Among 11 crystals of three elements, one with a band gap of 0.901 eV, within 0.100 eV, is sought. Calculations with PBEsol+D3(BJ)-ATM in the unnamed code are run one candidate at a time. The volume per atom of every candidate is known from earlier calculations. We list them below.

| candidate | structure | volume per atom (Å³) |
|---|---|---|
| WSeS | R3m | 17.63 |
| MgSiAs2 | I-42d | 22.65 |
| In3AsP2 | P3m1 | 25.61 |
| GaInSe2 | P-6m2 | 25.37 |
| ZrGeO4 | I-4m2 | 12.31 |
| BaTiO3 | Amm2 | 12.38 |
| LiHO | P4/nmm | 8.18 |
| NbMo3S8 | P-6m2 | 16.78 |
| Ga4SbP3 | P-43m | 21.49 |
| ZnHg3Te4 | P-43m | 31.66 |
| GaInTe2 | P-6m2 | 30.63 |

For crystals of three elements, earlier results link the volume per atom and the band gap. A larger volume per atom mostly means a smaller band gap. The choice of candidates follows this rule.

The first candidate is GaInSe2. Its band gap comes out at 0.510 eV. The result is below the target. The next choice is MgSiAs2, with a smaller volume per atom of 22.65 Å³. It gives 0.965 eV. This is the crystal we were looking for. No more candidates are needed.